The goal is a band gap of 1.4 eV for GaSe (P6_3/mmc), with a tolerance of 0.1 eV, and the setting we vary is the biaxial strain in the (0001) plane. Each run is an HSE06 calculation in VASP. Just so it's clear, the relaxation of the structures was done earlier, with PBE+D3(BJ). Runs exist for -2.4, -1.2, 0, +1.2 and +2.4 %. Those are the only settings we can pick from.

Our first setting is 0 %, and it gives 1.7 eV. That's over the target, and a single run doesn't show the direction. So we try +2.4 %, and that gives 1.1 eV.

Using a straight line through the two latest runs, we'd expect the target at about +1.2 %. We run the nearest setting, +1.2 %, and get 1.4 eV. This result is within the tolerance, which ends the search.